For Fe3PdN (Pm-3m), we search for the biaxial strain in the (001) plane that brings the strain normal to the plane to -1.73 %, accepting any result within 0.20 %. All runs use PBE in VASP. Runs are available at -2.4, -1.2, +1.2 and +2.4 % and at no other settings.

The first run, at +1.2 %, gives -0.94 %. The value obtained so far is too high. Since a crystal that is stretched in a plane usually gets thinner across it, the next run uses +2.4 %, which gives -1.85 %. With this result inside the tolerance, we stop after two runs.